# Finding a chosen effective electron mass among crystals that contain sodium

Among 9 crystals that contain sodium, one is wanted with an effective electron mass of 0.20 mₑ, give or take 0.01 mₑ. The effective electron mass comes from PBE calculations in GPAW 26.7.0, run for one candidate at a time. The minimum direct gap of each candidate comes from earlier calculations and is collected in the following table.

| candidate | structure | minimum direct gap (eV) |
|---|---|---|
| NaCuH2S2 | Pccm | 1.6 |
| NaInGeS4 | P6_3 | 1.2 |
| Na2CuBr2Cl | P3m1 | 1.4 |
| K4NaCl5 | C2/m | 5.0 |
| BaNa2S2 | P-3m1 | 2.9 |
| NaLiSe | half-Heusler | 2.5 |
| Na3Ag2Cl5 | C2/m | 2.7 |
| NaLiC2 | Imm2 | 3.5 |
| Na2CO3 | P6_3/mmc | 3.2 |

Among crystals that contain sodium, a larger minimum direct gap has mostly gone with a larger effective electron mass in earlier results. That is a useful guide for picking the next candidate. First up is Na3Ag2Cl5, with a result of 0.38 mₑ. Too high. Moving to a smaller minimum direct gap, the next choice is NaCuH2S2 (1.6 eV), which yields 0.34 mₑ. To bring the value down, a crystal with a smaller minimum direct gap is needed. NaInGeS4, with a minimum direct gap of 1.2 eV, gives 0.20 mₑ. This is the crystal that was being looked for, so the search ends here.